This example asks at which strain along [110] under uniaxial stress the minimum direct gap of ZrHfGe2O8 (I-4) equals 4.049 eV, to within 0.004 eV. We answer it by calculations in VASP 6.6.1 with PBE. Calculations are available only at the following settings: -1, -0.5, 0, +0.5 and +1 %.

Our starting point is 0 %, which gives 4.026 eV.

The value is too low. Since one run cannot tell us in which direction to move, we try a second setting, -0.5 %, and obtain 4.048 eV.

The result lies within the tolerance, so no further runs are needed.